### Setting the mean nearest-neighbour distance of AlIn2Sb2As (Imm2) through the choice of pressure

We seek the pressure at which the mean nearest-neighbour distance of AlIn2Sb2As (Imm2) reaches 2.600 Å within 0.004 Å, using calculations with PBE in VASP 6.6.1. Computations were restricted to 0, 1.5, 3 and 4.5 GPa.

At 0 GPa, the first run yields 2.652 Å.

The result is too high. It is known that pressure usually brings the atoms closer together, which points to 1.5 GPa. The run at 1.5 GPa gives 2.623 Å.

From a straight line through the last two results, the target lies at about 2.7 GPa. We run at 3 GPa, the nearest setting available, and obtain 2.598 Å.

This meets the target within tolerance, which ends the search.